We want to find the biaxial strain in the (0001) plane at which NbMoN2 (P6_3/mmc) has a strain normal to the plane of -0.82 %, within 0.20 %. The runs are done with PET-OMAD-S in UPET. Keep in mind that calculations are available only at -3, -1.5, +1.5 and +3 %, so the answer has to be one of these settings.

The calculation at -1.5 % comes out at 0.77 %.

So far the result is too high. Recall that a crystal that is stretched in a plane usually gets thinner across it. Following that, we try +3 % next and obtain -1.57 %.

From the last two runs, a linear estimate gives roughly +1.6 %. The closest available choice is +1.5 %, where we find -0.78 %.

This meets the target of -0.82 % within the tolerance, so no further runs are needed.